Among 12 crystals that contain strontium, the goal is an elastic constant C11 of 129.0 GPa, within 8.0 GPa. Candidates are calculated individually with MACE-MPA-0 using MACE 0.3.16. The formation energy values below come from earlier calculations, one for each candidate.

| candidate | structure | formation energy (eV/atom) |
|---|---|---|
| CsSrI2Cl | P4/mmm | -2.0038 |
| SrSnO3 | cubic perovskite | -2.3394 |
| Sr2OsGeO6 | Fm-3m | -2.0492 |
| Sr4AuPt3As4 | P6_3/mmc | -1.0008 |
| SrZrTeO2 | P4/mmm | -2.2416 |
| SrMgCuP2 | P3m1 | -0.6883 |
| BaSr2Sn3O9 | P-3m1 | -2.3351 |
| SrCd2Sb2 | P-3m1 | -0.5210 |
| Sr2ZrHfO6 | P4/m | -3.4642 |
| BaSrTi2O6 | Fm-3m | -3.2513 |
| Sr2TiRuS6 | I4/m | -1.1677 |
| SrHfO3 | P4/mbm | -3.5446 |

Earlier results show that, for crystals that contain strontium, those with a higher formation energy mostly have a lower elastic constant C11. The choice of candidates follows this.

For the first calculation I took BaSrTi2O6. The result is 299.5 GPa.

The value is above the target. A crystal with a higher formation energy is needed, so I took Sr2TiRuS6 (formation energy of -1.1677 eV/atom), and it gives 126.4 GPa.

So this is the one, and the search ends after two runs.